**Ca2ZrTiO6 (P4/mmm): pressure required for a target density**

We seek the pressure at which the density of Ca2ZrTiO6 (P4/mmm) reaches 4.35 g/cm³ within 0.01 g/cm³, using calculations with PBEsol in VASP 6.6.1. The accessible settings are limited to 0, 2, 4 and 8 GPa.

A first run at 4 GPa gives 4.25 g/cm³. The value so far is too low. Since pressure raises the density, the next setting is 8 GPa, which gives 4.34 g/cm³. This meets the target within tolerance, which ends the search.